Search over strain along [111] under uniaxial stress for a target volume per atom in Pd3Sn (Cu3Au type)

The task was to find the strain along [111] under uniaxial stress at which the volume per atom of Pd3Sn (Cu3Au type) reached 15.67 Å³, within 0.01 Å³. This was determined with PBEsol calculations in VASP 6.6.1. No runs could be made outside the settings -0.5, 0, +0.5 and +1 %.

The search started at 0 %, which gave 15.70 Å³.

The last result was too high. The next setting, -0.5 %, was chosen on the side indicated by the fact that stretching a crystal usually gives it more volume. It gave 15.67 Å³. The tolerance was met, and the search ended here.